At which pressure does the lattice parameter c of LiZn (R-3m) reach 13.0970 Å, within 0.0300 Å? We answer this with a series of PBEsol calculations in VASP 6.6.1. Only the settings 0, 1.5, 3 and 6 GPa were available for the calculations, and any answer must be drawn from them.

At 0 GPa, the initial run gives 13.6219 Å. The value so far was too high. Because pressure usually shortens the lattice parameters, the next run used 1.5 GPa, which gave 13.4741 Å. Drawing a straight line through the last two results places the target near 5.3 GPa. The run at 6 GPa, the nearest possible setting, gives 13.1174 Å. This lies within the tolerance, so the search ends here.